A screen of crystals of space group I-4 by band gap

Which of 8 crystals of space group I-4 has a band gap of 0.53 eV, within 0.05 eV? The band gap is calculated for one candidate at a time. The calculations use SOGGA in VASP 6.6.1. For each candidate, the formation energy has already been calculated. The values are collected below.

| candidate | formation energy (eV/atom) |
|---|---|
| CaMgGaAgSe4 | −0.8613 |
| Al4SeC2S | −0.4095 |
| GaInCuAgSe4 | −0.3765 |
| NaGa2AgTe4 | −0.3066 |
| LaYV2O8 | −3.0207 |
| NaGa2AgSe4 | −0.5609 |
| Cu2ZnSnSe4 | −0.3381 |
| LiCuHgPbTe4 | −0.1810 |

Earlier results cover crystals of space group I-4. In them, the band gap is mostly smaller where the formation energy is higher. This helps decide which candidate to try.

First comes Al4SeC2S. Its result is 1.25 eV.

The value is too high. The next crystal, LiCuHgPbTe4, has a higher formation energy: −0.1810 eV/atom. It gives 0.00 eV.

A straight line through the last two results puts the target at a formation energy of about −0.2779 eV/atom. Among the crystals left, NaGa2AgTe4 comes nearest, at −0.3066 eV/atom. It gives 0.75 eV.

In all, three runs were made. None of them gave the wanted crystal. By the rule that guided the search, its formation energy should be between −0.3066 eV/atom and −0.1810 eV/atom. No untried candidate has a formation energy in that range. The closest value, 0.75 eV, was found for NaGa2AgTe4.